Target: a mean nearest-neighbour distance of 1.916 Å, within 0.040 Å. Candidates: 16 crystals of two elements. Each is calculated in turn with MS-PBEl in VASP. The mean atomic mass of each candidate is already known:

\begin{tabular}{lrr}
\hline
candidate & structure & mean atomic mass (u) \\
\hline
Ta2Se5 & C2/m & 108 \\
TiW & Cmmm & 116 \\
BAs & wurtzite & 43 \\
MnB2 & P6/mmm & 26 \\
HgSe & zinc blende & 140 \\
BeO & zinc blende & 13 \\
ScS & rock salt & 39 \\
Pt3Si2 & P-3m1 & 128 \\
VW & Cmmm & 117 \\
TaMo5 & P4/mmm & 110 \\
WO3 & P4/nmm & 58 \\
Al2O3 & R-3c & 20 \\
BAs & NiAs type & 43 \\
Ti3N2 & R-3m & 34 \\
InNi3 & I4/mmm & 73 \\
In3Ir2 & P-3m1 & 146 \\
\hline
\end{tabular}

The choice follows a trend seen in earlier results for crystals of two elements. There, a higher mean atomic mass mostly means a larger mean nearest-neighbour distance. HgSe is calculated first. It gives 2.688 Å. That is too high. So the next candidate has a lower mean atomic mass: BAs (wurtzite), with 43 u. It gives 2.075 Å. A straight line through the last two points meets the target near a mean atomic mass of 18 u. Among those left, Al2O3 is nearest with 20 u. Its result is 1.868 Å. A straight line through the last two results puts the target at a mean atomic mass of about 25 u. Of the candidates left, MnB2 comes nearest, with 26 u. It gives 1.901 Å. This is the one that was looked for, with the target of 1.916 Å met.